We wish to determine the pressure for which B2PN (P3m1) has a volume per atom of 8.640 Å³, allowing a tolerance of 0.009 Å³. Each trial is a calculation with PBEsol, carried out in VASP 6.6.1. Only the settings 0, 1.5, 3 and 4.5 GPa may be used for runs. Intermediate values are not accessible.

Starting at 0 GPa, we obtain 8.692 Å³. Because pressure lowers the volume per atom, a result that is too high tells us on which side of the current setting to look. The next run uses 3 GPa and yields 8.575 Å³. Drawing a straight line through the two most recent points, we expect the target at roughly 1.3 GPa. The closest setting we can use is 1.5 GPa. It gives 8.634 Å³. This agrees with the target within the tolerance, and the search concludes.

The table that follows records each of the preceding runs, listed in the order in which they were carried out.

| pressure (GPa) | volume per atom (Å³) |
|---|---|
| 0 | 8.692 |
| 3 | 8.575 |
| 1.5 | 8.634 |